The task is to find the pressure that brings the minimum optical phonon frequency of Bi2Se3 (R-3m) to 50 cm⁻¹ within 1 cm⁻¹. I use PBE+D3(BJ) in VASP 6.6.1 for each run. For the calculations, I am limited to 0, 1.5, 3 and 6 GPa.

I start at 0 GPa, which gives 43 cm⁻¹.

I began with the setting at the end of the range. The value there is too low, so the remaining candidates all lie on one side, and I continue with 3 GPa, which gives 50 cm⁻¹.

That is close enough to the target of 50 cm⁻¹, and I stop.